Here the question is which of 11 crystals that contain lanthanum reaches a density of states near the Fermi level of 0.404 states/eV per atom within 0.030 states/eV per atom, answered by calculating one candidate at a time with PBE in VASP. Listed below is the volume per atom for each candidate, as known from earlier calculations.

```
candidate,volume per atom (Å³)
LaRh2B2C (I4/mmm),13.1
LaNi2SiSn (I4mm),18.7
La2CuRuSb4 (P-4m2),25.5
LaFeSi (P4/nmm),20.1
CsLaAl2Ge2 (Pmm2),27.9
LaYRu4As4 (C2/m),18.4
LaTiO3 (P3m1),13.5
La3Si2 (P4/mbm),27.9
La2GaNiSb4 (P-4m2),25.6
La2MnAlO6 (R-3),11.7
LaY4Mg5 (P4/mmm),28.1
```

Among crystals that contain lanthanum, a larger volume per atom has mostly gone with a higher density of states near the Fermi level in earlier results, and the choice of candidates follows this trend.

1. The search opens with LaYRu4As4, whose density of states near the Fermi level comes out at 0.439 states/eV per atom.
2. As the value is above the target, LaTiO3 is chosen next for its smaller volume per atom of 13.5 Å³, and it gives 0.472 states/eV per atom.
3. This step, to LaTiO3, took the result away from the target despite the rule of thumb, and the volume per atom is therefore not all that matters. As the value is above the target, La2MnAlO6 is chosen next for its smaller volume per atom of 11.7 Å³, and it gives 0.304 states/eV per atom.
4. From a straight line through the two most recent results, the target corresponds to a volume per atom of roughly 12.8 Å³. The nearest remaining candidate, LaRh2B2C (13.1 Å³), gives 0.379 states/eV per atom.

This matches 0.404 states/eV per atom within the tolerance, and the search ends with this crystal.